### Matching a required density within a set of crystals of space group Immm

This entry documents a search among 11 crystals of space group Immm for a density of 6.32 g/cm³ (tolerance 0.30 g/cm³), evaluating candidates individually with revPBE in SIESTA. The mean atomic mass of each candidate is already known and is listed below.

```
candidate  mean atomic mass (u)
TiNb3O8                    37.9
Mg2ZnO3                    27.0
Hf2SN2                     83.4
Zr2SN2                     48.5
Zr3Hf2N5                   70.1
Zr3SiO8                    35.8
Zr3Ti2N5                   43.9
Ta3Mo2C5                   79.5
Ta2Nb3C5                   70.1
Ta3W2C5                    97.1
Hf3SiO8                    57.6
```

Earlier results for crystals of space group Immm show that those with a higher mean atomic mass mostly have a higher density. This guides the choice of the next candidate. The first calculation, for TiNb3O8, yields 5.32 g/cm³. This result is too low. A crystal with a higher mean atomic mass is therefore next. This is Zr3Ti2N5, with a mean atomic mass of 43.9 u. It gives 6.43 g/cm³. The result is close enough to 6.32 g/cm³, so this is the crystal that was looked for. The search took two runs.